Of 9 crystals of two elements, one is sought whose transverse speed of sound comes to 2.962 km/s, within 0.050 km/s. Each candidate is calculated in turn with SevenNet-l3i5 in SevenNet 0.13.0.

The table lists the known mean atomic mass of every candidate.

```
candidate,structure,mean atomic mass (u)
NbW3,Fm-3m,161.1
VMn2,P6_3/mmc,53.6
Co5Ni,P2/m,58.9
Co4Ir,C2/m,85.6
FeSi2,P4/mmm,37.3
CoNi4,I4/m,58.7
MnB2,P6/mmm,25.5
AgMo3,Cmmm,98.9
SnO2,Fd-3m,50.2
```

The search is guided by a trend seen in earlier results for crystals of two elements: where the mean atomic mass is higher, the transverse speed of sound is mostly lower.

For the first candidate, NbW3, the transverse speed of sound comes out as 2.132 km/s. The value is too low. With a lower mean atomic mass of 85.6 u, Co4Ir is next and gives 2.934 km/s. This is the crystal that was looked for, and the search stops here.